# Exercise: screening crystals that contain silicon for a chosen band gap

The task is to find, among 11 crystals that contain silicon, a crystal whose band gap is 4.11 eV within 0.20 eV. I run HSE03 in VASP 6.6.1 for one candidate after another. All calculations start from structures relaxed with another method, PBEsol. For each candidate I already have the mean atomic mass, shown in the table below.

```
candidate             mean atomic mass (u)
ZrTiSi2N4O2 (P1)                     28.33
MoSi2 (P6_222)                       50.71
TiSiO4 (Cmmm)                        23.32
SiGe (P-6m2)                         50.36
MgSiN2 (Pna2_1)                      20.10
Si3Ge3N8 (P-6)                       29.59
La2Si3N4O3 (P-42_1m)                 38.84
Si3GeO8 (P2/m)                       23.74
ZnCu2SiSe4 (I-42m)                   67.06
SnSiO4 (P2)                          35.13
ZrHf2Si3O12 (P1)                     40.25
```

Earlier results for crystals that contain silicon show that those with a higher mean atomic mass mostly have a smaller band gap. I use this to choose the next candidate.

Starting with Si3GeO8, I find 5.65 eV.

The result is above the target. I therefore choose SnSiO4, with a higher mean atomic mass of 35.13 u, and get 4.24 eV.

So this crystal is the one I wanted, and I stop here.